Searching among crystals that contain hafnium for a target Young's modulus

The question is which of 8 crystals that contain hafnium reaches a Young's modulus of 243 GPa, to within 10 GPa. Each candidate is calculated in turn using vdW-DF-cx in SIESTA 5.4.2.

The volume per atom of each candidate is known from earlier calculations and is listed in the table below.

```
candidate           volume per atom (Å³)
HfIr3 (Cu3Au type)                15.237
HfSiC2 (P-4m2)                    13.134
HfSe2 (CdI2 type)                 24.300
HfMoN2 (P-6m2)                    10.728
HfO2 (P4_2/nmc)                   11.039
HfTe2 (CdI2 type)                 29.819
HfSeS (P2/m)                      22.952
Hf3N4 (Fd-3m)                     13.134
```

Earlier results for crystals that contain hafnium show that those with a larger volume per atom mostly have a lower Young's modulus. This was used to guide the choice of the next candidate.

For the first candidate, HfSeS, the result is 67 GPa.

This is too low, so a crystal with a smaller volume per atom is next: HfSiC2, whose volume per atom is 13.134 Å³. It gives 114 GPa.

Because this is too low, we move to a smaller volume per atom and calculate HfMoN2, whose volume per atom is 10.728 Å³. This gives 349 GPa.

From a straight line through the last two results, the target should lie at a volume per atom of about 11.813 Å³. HfO2, at 11.039 Å³, is the nearest of those left and gives 240 GPa.

The result matches the target of 243 GPa within the tolerance, so this crystal is the one sought.